This section records a search among 9 crystals of space group P6_222 for one with a shear modulus of 33.08 GPa, within 4.00 GPa. Each candidate was calculated in turn with PET-OMat-S in UPET.

The table below lists the mean nearest-neighbour distance of each candidate, taken from earlier calculations.

| candidate | mean nearest-neighbour distance (Å) |
|---|---|
| Mg2Pt | 2.7463 |
| Al2Sn | 3.0019 |
| MoSi2 | 2.5596 |
| Mg2Pd | 2.7555 |
| CrSn2 | 2.8848 |
| TaVSi4 | 2.5469 |
| MoPb2 | 2.9938 |
| NbSi2 | 2.5927 |
| WSi2 | 2.5776 |

For crystals of space group P6_222, earlier results indicate that a larger mean nearest-neighbour distance mostly goes with a smaller value of shear modulus, and I chose the candidates with this in mind.

1. For the first candidate, Al2Sn, the shear modulus is 7.31 GPa.
2. Too low, so I looked for a smaller mean nearest-neighbour distance and took CrSn2 (2.8848 Å). The result is 22.97 GPa.
3. A straight line through the last two results puts the target at a mean nearest-neighbour distance of about 2.8092 Å. Of the remaining candidates, Mg2Pd comes closest (2.7555 Å), and it gives 24.88 GPa.
4. That is too low, so I turned next to a crystal with a smaller mean nearest-neighbour distance: Mg2Pt, whose mean nearest-neighbour distance is 2.7463 Å. It gives 31.87 GPa.

So this is the crystal that the search was meant to find, reached after four runs.